## Finding the share of Cs replaced by Rb that gives CsPbBr3 (cubic perovskite) a chosen lattice parameter a

For CsPbBr3 (cubic perovskite), the lattice parameter a is to be brought to 5.8634 Å within 0.0005 Å by choosing the share of Cs replaced by Rb. Runs use PET-OMAD-S in UPET. The available settings are 0, 25, 50, 75 and 100 %, and no others.

Starting at 100 %, the value comes out at 5.8623 Å. 50 % comes next and gives 5.8674 Å. The opening run, made at the end of the range, came out too low, which left only one direction to search. The results at 50 % and 100 % bracket the target. At 75 %, between them, the value is 5.8648 Å. No available setting reaches 5.8634 Å within the tolerance. The target sits between the neighbouring settings 75 % and 100 %, and a straight line between their results meets it at about 89 %. The nearer of the two is 100 %, which gives 5.8623 Å.